## Screening of crystals that contain potassium for a target value of band gap

A crystal with a band gap of 1.4 eV, within a tolerance of 0.1 eV, is sought among 12 crystals that contain potassium. Calculations are performed one crystal at a time, with BLYP in SIESTA. Earlier calculations provide the mean nearest-neighbour distance for every candidate, as shown below.

| candidate | mean nearest-neighbour distance (Å) |
|---|---|
| K3ScCl6 (Fm-3m) | 2.825 |
| K2TaNbO6 (R3m) | 2.110 |
| KNaTe (Pnma) | 3.338 |
| K2NaCrF6 (Fm-3m) | 2.183 |
| KTaO3 (cubic perovskite) | 2.196 |
| KLiNb2O6 (R3) | 2.008 |
| KNbO3 (cubic perovskite) | 2.201 |
| KTaO3 (R-3) | 2.098 |
| KNaTaNbO6 (R3) | 2.093 |
| K2SiF6 (Fm-3m) | 1.999 |
| K2VCS (P-6m2) | 2.618 |
| KNbO3 (R3m) | 2.093 |

The choice of candidates is guided by earlier results for crystals that contain potassium, in which a larger mean nearest-neighbour distance mostly goes with a smaller band gap. K2TaNbO6 was calculated first and yielded 2.2 eV. To bring the value down, the search moved to a larger mean nearest-neighbour distance: KTaO3 (cubic perovskite), with 2.196 Å, gave 2.0 eV. Since the value was above the target, KNbO3 (cubic perovskite) was tried next, with a larger mean nearest-neighbour distance of 2.201 Å. The result was 1.4 eV. The target of 1.4 eV is thereby met within the tolerance, and this crystal is identified as the one sought.